### Screening of films with (11-20) faces for a target electron affinity

Among 13 films with (11-20) faces, a crystal with an electron affinity of 2.718 eV within 0.080 eV is sought. The candidates are calculated one after another with HSE06@PBE in GPAW 26.7.0. The crystal structures had previously been relaxed with PBE. The band gap of each candidate, known from earlier calculations, is listed in the following table.

```
candidate          crystal structure    film  band gap (eV)
CaGaGeH(11-20)                  P3m1   6.2 Å            0.8
Pb3Se2S(11-20)                 P-3m1   8.7 Å            1.8
Y2SO2(11-20)                   P-3m1   3.8 Å            3.9
BeTe(11-20)                 wurtzite  12.0 Å            3.0
MgSiN2(11-20)                   P3m1   9.3 Å            3.0
ZnSiN2(11-20)                    R3m   6.1 Å            2.7
MgGeN2(11-20)                   P3m1   4.9 Å            1.9
ZnS(11-20)                  wurtzite   7.7 Å            3.8
Zr2Rh2BiSb(11-20)                R3m   9.0 Å            0.5
KYS2(11-20)                     R-3m  10.1 Å            3.2
InP(11-20)                  wurtzite   4.2 Å            2.7
MgZnO2(11-20)                  P-6m2   7.0 Å            2.9
Al2GaP3(11-20)                  P3m1   7.8 Å            2.1
```

Earlier results indicate that, within films with (11-20) faces, the electron affinity mostly falls as the band gap rises: those with a larger band gap have a smaller electron affinity. The search was directed on this basis. Calculation of Y2SO2(11-20) as the first candidate yields 1.939 eV. The result lies below the target. Accordingly, ZnSiN2(11-20), whose band gap of 2.7 eV is smaller, is calculated next and gives 3.940 eV. A straight line through the last two results places the target at a band gap of about 3.4 eV. Of the remaining candidates, KYS2(11-20) comes nearest (3.2 eV) and gives 1.923 eV. The value is too low, and MgZnO2(11-20), having a smaller band gap of 2.9 eV, is therefore examined. It gives 3.358 eV. To lower the result, a crystal with a larger band gap is selected: BeTe(11-20) (3.0 eV). Its calculation yields 2.742 eV. This crystal meets the target within the tolerance and is thus the one being looked for.